Locating a crystal with a specified surface energy among films with (110) faces

Among 11 films with (110) faces, a crystal with a surface energy of 1.190 J/m², within 0.030 J/m², was sought. Candidates were calculated one after another with PET-MAD-S 1.6 in UPET.

The mean nearest-neighbour distance of each candidate was already known from earlier calculations and is listed below.

\begin{tabular}{lrrr}
\hline
candidate & crystal structure & film & mean nearest-neighbour distance (Å) \\
\hline
ZnCuAgPt(110) & Pmm2 & 4.5 Å & 2.5819 \\
YScInN3(110) & I4mm & 4.7 Å & 2.2251 \\
KHg2(110) & Imma & 4.3 Å & 3.1909 \\
MgAu(110) & CsCl type & 4.7 Å & 2.7690 \\
InAuPdPt(110) & Pmm2 & 7.1 Å & 2.7758 \\
TaGaO4(110) & I4\_1/amd & 9.1 Å & 1.8625 \\
ScAlGaN3(110) & I4mm & 4.3 Å & 2.0259 \\
TiNb4N5(110) & I4/mmm & 4.4 Å & 2.1246 \\
GaSb(110) & zinc blende & 8.6 Å & 2.6421 \\
ZnTe(110) & zinc blende & 6.5 Å & 2.5981 \\
Cu(110) & fcc & 6.3 Å & 2.4445 \\
\hline
\end{tabular}

Among films with (110) faces, earlier results had shown that a larger mean nearest-neighbour distance was mostly accompanied by a lower surface energy. I used this to choose the next candidate.

For the first candidate, GaSb(110), the calculation gave a surface energy of 0.565 J/m². The result was too low. A candidate with a smaller mean nearest-neighbour distance was therefore chosen, TiNb4N5(110) at 2.1246 Å, and it gave 1.123 J/m². The last two results, joined by a straight line, pointed to a mean nearest-neighbour distance of about 2.0625 Å. The nearest remaining candidate, ScAlGaN3(110) with 2.0259 Å, gave 1.191 J/m². It was thus the crystal the search had aimed at, and no further candidates were examined.